To find which of 11 crystals of space group C2 reaches a minimum direct gap of 0.98 eV within 0.10 eV, the candidates are calculated one by one with PBE+D3 in CP2K 2026.2. From earlier calculations, the volume per atom is available for every candidate. These values appear in the table that follows.

```
candidate	volume per atom (Å³)
P4S3O3	19.334
Hg3TeS2	26.790
Si3SnO8	14.762
Sb4S3O3	22.523
As4S3O3	21.169
Bi4S3O3	21.218
Si3GeO8	13.979
SiGeAs2Cl2	30.507
MgGeSn2N4	15.249
MgCdAs2O7	13.290
Cd3SeS2	23.354
```

As earlier results for crystals of space group C2 show, those with a larger volume per atom tend to have a smaller minimum direct gap, which serves as a guide in choosing candidates. With Hg3TeS2 as the first candidate, the result is 0.53 eV. Too low a result points to a smaller volume per atom, and Cd3SeS2, at 23.354 Å³, is calculated next, yielding 0.51 eV. Contrary to expectation, the value for Cd3SeS2 moves away from the target. Clearly volume per atom is not the only factor, and the search continues. Since the value is too low, a crystal with a smaller volume per atom is chosen next. This is Bi4S3O3, with 21.218 Å³, and it gives 1.06 eV. This crystal is therefore the one that was sought.